## Matching a target shear modulus across crystals that contain vanadium

For 11 crystals that contain vanadium, PET-OMAD-S calculations in UPET 0.3.1 determine the shear modulus one crystal at a time until one matches 166 GPa within 3 GPa. Each candidate already has a formation energy from earlier calculations. The table collects these values.

| candidate | formation energy (eV/atom) |
|---|---|
| VWSi4 (C2/m) | −0.500 |
| Ta4VWC6 (P3m1) | −0.501 |
| VW3N4 (P-6m2) | −0.616 |
| Ti2VC3 (I4/mmm) | −0.807 |
| NbV2WGe8 (Pmmm) | −0.201 |
| V2C (CdI2 type) | −0.562 |
| VMoC (I-4m2) | −0.257 |
| HfTaVC3 (P3m1) | −0.733 |
| V2Ru3Ge2 (R3m) | −0.347 |
| Zr2VN3 (P-3m1) | −1.645 |
| Ta3V (Fm-3m) | 0.044 |

This trend holds for crystals that contain vanadium in earlier results: as the formation energy gets higher, the shear modulus mostly gets lower. It guides which candidate comes next.

The first candidate is NbV2WGe8, with a shear modulus of 109 GPa.

Too low, so we choose HfTaVC3, whose formation energy is lower at −0.733 eV/atom. Its result is 183 GPa.

A straight line through the last two results puts the target at a formation energy of about −0.611 eV/atom. Among the remaining candidates, VW3N4 comes nearest (−0.616 eV/atom), and it gives 152 GPa.

After three runs, the search stops with no crystal found. The results and the search rule place the formation energy of the wanted crystal between −0.733 eV/atom and −0.616 eV/atom. No untried candidate lies in this interval. The nearest value comes from VW3N4, with 152 GPa.